We search for the biaxial strain in the (11-20) plane that brings the volume per atom of Sc2Zn2O5 (P6_3/mmc) to 12.29 Å³ ± 0.01 Å³, using rigid-ion Morse in LAMMPS. No settings other than -2.25, -1.5, -0.75 and 0 % can be run.

Starting from −1.5 % gives 12.20 Å³. The current value is too low. It is known that stretching a crystal usually gives it more volume. Accordingly, 0 % comes next and yields 12.37 Å³.

A straight line through the last two results puts the target near −0.71 %. We run the nearest available setting, −0.75 %, and get 12.29 Å³. This is within the tolerance, so the search ends after three runs.

The runs, in the order in which they were made:

<table>
<tr><th>strain (%)</th><th>volume per atom (Å³)</th></tr>
<tr><td>−1.5</td><td>12.20</td></tr>
<tr><td>0</td><td>12.37</td></tr>
<tr><td>−0.75</td><td>12.29</td></tr>
</table>